The pressure is to be found at which EuCO3 (R3m) has a mean nearest-neighbour distance of 1.539 Å, within 0.001 Å. Calculations are done with PBE in VASP. Calculations are possible at 0, 3, 6 and 12 GPa and at no other setting.

At 0 GPa, the first result is 1.551 Å. So far the result is too high. It is known that pressure usually brings the atoms closer together. The next setting was therefore 3 GPa, which gave 1.544 Å. A straight line through the last two runs reaches the target at about 5.1 GPa. The nearest available setting, 6 GPa, gives 1.539 Å. This is within the tolerance of the target, and the search ends.